Which of these 12 crystals of space group P3m1 has a mean nearest-neighbour distance of 2.389 Å, within 0.030 Å? The mean nearest-neighbour distance is calculated with MACE-MPA-0 in MACE, one candidate at a time.

The mean atomic mass of each candidate is already known and listed below.

| candidate | mean atomic mass (u) |
|---|---|
| Si5GeC6 | 23.8 |
| Ga8Sb3As3P2 | 75.6 |
| Mg2HgS3 | 57.6 |
| CuGeO2 | 42.0 |
| Zn2HgO3 | 63.2 |
| MgBe3O4 | 14.4 |
| In3P2N | 70.1 |
| SrMgCuP2 | 47.5 |
| AgInTe2 | 119.5 |
| LiInS2 | 46.5 |
| In2BiP | 117.4 |
| Mg2ZnS3 | 35.0 |

Earlier results for crystals of space group P3m1 show that those with a higher mean atomic mass mostly have a larger mean nearest-neighbour distance, which helps guide the choice.

First up is Zn2HgO3, with a result of 2.037 Å.

That is too low, so the next candidate has a higher mean atomic mass: In2BiP, with 117.4 u. It gives 2.672 Å.

Since the result is above the target, a crystal with a lower mean atomic mass comes next. Ga8Sb3As3P2, at 75.6 u, gives 2.496 Å.

To bring the value down, a crystal with a lower mean atomic mass is needed. In3P2N, with a mean atomic mass of 70.1 u, gives 2.377 Å.

This crystal is within the tolerance, and the search is complete.